Among 11 crystals of space group F-43m, the aim is an elastic constant C11 of 92.66 GPa within 9.00 GPa. Candidates are calculated one after another with PBE in the unnamed plane-wave code.

Listed below is the volume per atom for each candidate, as found in earlier calculations.

```
candidate   volume per atom (Å³)
Na2CdSi                     21.1
NiCuAgSn                    15.4
CsLiMoO4                    22.1
BaNaTiBiO6                  13.7
Na2CdPb                     26.4
CsLiCrO4                    19.9
CsLiWO4                     22.3
MgHfTlAg                    21.0
CoW2Si                      13.9
Li2PtSb                     16.1
GdCdHgPt                    21.8
```

In earlier results for crystals of space group F-43m, those with a larger volume per atom were mostly the ones with a lower elastic constant C11. This is used to pick the next candidate.

The first candidate is BaNaTiBiO6, with an elastic constant C11 of 259.06 GPa. This is too high, so a crystal with a larger volume per atom comes next: Na2CdSi, whose volume per atom is 21.1 Å³. It gives 50.39 GPa. Next is CsLiCrO4, with a volume per atom of 19.9 Å³, closest among the remaining candidates to the estimate of 19.6 Å³ from a straight line through the last two results. It gives 42.42 GPa. The result for CsLiCrO4 moved away from the target, against the rule of thumb, so the volume per atom is not all that counts. The search continues. Since the result is too low, the next candidate has a smaller volume per atom. Li2PtSb, with 16.1 Å³, gives 92.74 GPa. With this crystal found, the search is complete after four runs.